The aim is to find which of 11 crystals that contain tantalum has a volume per atom of 14.1 Å³ within 0.4 Å³. Calculations with r2SCAN in VASP treat the candidates one after the other.

For every candidate, the mean atomic mass is already known and appears in the table below.

| candidate | structure | mean atomic mass (u) |
|---|---|---|
| Ta2ReMoP4 | Pmm2 | 95.99 |
| TaFeO4 | P2/c | 50.13 |
| TaW6 | Fmmm | 183.43 |
| TaNbWMoN4 | Pmm2 | 76.21 |
| Ta2Nb4C3 | P-3m1 | 85.51 |
| Ca2ScTaO6 | Fm-3m | 40.21 |
| TaNb5P6 | R3 | 69.28 |
| TaInS2 | P-6m2 | 89.97 |
| TaPdGe | P4/nmm | 120.00 |
| Zr4Ta2CN5 | P3m1 | 67.40 |
| TaPd | CsCl type | 143.69 |

Among crystals that contain tantalum, earlier results indicate that the mean atomic mass and the volume per atom mostly rise together, with a higher mean atomic mass pointing to a larger volume per atom. This guides the search.

1. TaInS2 comes first, with a calculated volume per atom of 21.0 Å³.
2. Since the result is too high, the next candidate has a lower mean atomic mass. Ca2ScTaO6 (40.21 u) gives 12.9 Å³.
3. A straight line through the last two results puts the target at a mean atomic mass of about 47.58 u. Of the remaining candidates, TaFeO4 comes closest (50.13 u) and gives 10.9 Å³.
4. With TaFeO4, the value moves the wrong way, which shows that factors besides the mean atomic mass matter. We proceed with further candidates. To bring the value up, we move to TaNbWMoN4, which has a higher mean atomic mass (76.21 u). Its result is 10.5 Å³.
5. Against expectation, the result for TaNbWMoN4 is further from the target, so the mean atomic mass gives only partial guidance. We keep searching. To bring the value up, we move to Ta2Nb4C3, which has a higher mean atomic mass (85.51 u). Its result is 14.1 Å³.

The crystal thus meets the target of 14.1 Å³, and no further candidate is needed.